Which of 13 crystals that contain aluminium has a band gap of 4.408 eV, within 0.200 eV? The band gap is calculated for one candidate at a time, with G0W0@PBEsol in VASP. Structure relaxation was done earlier, with PBE. Each candidate's mean atomic mass is known beforehand, as listed below.

```
candidate	mean atomic mass (u)
AlBP2 (P-4m2)	25
LiAlO2 (P3m1)	16
AlGa2Sb3 (Imm2)	89
Ga3AlN4 (P3m1)	37
YAlGa4N6 (Cm)	40
AlIn3N4 (P3m1)	53
Sc2AlInN4 (Cm)	36
Al3BN4 (P-43m)	18
YAl3N4 (P3m1)	28
AlGa3O6 (R3)	33
YAlN2 (P4/mmm)	36
NbAlO4 (P-4m2)	31
GaAlN2 (Pmn2_1)	31
```

Earlier results for crystals that contain aluminium suggest a rule. A higher mean atomic mass mostly comes with a smaller band gap. Candidates were chosen with this in mind. YAlGa4N6 is calculated first. Its band gap comes out as 3.065 eV. This lies below the target. A lower mean atomic mass is needed. YAl3N4 has 28 u and gives 3.321 eV. The result is too low. The next crystal, LiAlO2, has a lower mean atomic mass of 16 u. It yields 4.338 eV. The crystal meets the condition. The search took three runs.